The task is to find, among 11 crystals of space group Cm, a crystal with a formation energy of -0.74 eV/atom give or take 0.08 eV/atom. We work through the candidates one by one, using PBEsol in VASP. For every candidate, the mean atomic mass is known in advance and listed below.

| candidate | mean atomic mass (u) |
|---|---|
| InGe2SbTe5 | 113.32 |
| Al3Ga2InSb6 | 88.81 |
| NaLiAlCoO4 | 22.48 |
| HfIn2GeO7 | 53.89 |
| CsRbGa6 | 79.59 |
| Al2GaIn2Sb5 | 96.21 |
| Zn3CdSeS3 | 60.46 |
| Sc2Nb2AlGa3Sb4 | 83.24 |
| Sc2AlBP4 | 31.45 |
| Ti2FeTe3Se | 87.62 |
| Ga4SbAsP2 | 67.19 |

Earlier results show that, for crystals of space group Cm, the formation energy is mostly higher where the mean atomic mass is higher. This is the rule we use to pick candidates.

The first candidate is NaLiAlCoO4, and its formation energy comes out at -2.09 eV/atom.

We are too low, which points to a crystal with a higher mean atomic mass. With 67.19 u, Ga4SbAsP2 fits, and it gives -0.26 eV/atom.

Joining the last two results with a straight line points to a mean atomic mass of about 55.46 u. Among the remaining crystals, HfIn2GeO7 is closest with 53.89 u. It yields -2.17 eV/atom.

A straight line through the last two results puts the target at a mean atomic mass of about 63.85 u. Of the candidates left, Zn3CdSeS3 comes nearest (60.46 u), and it gives -0.71 eV/atom.

That makes this crystal the one we wanted, and the search is done.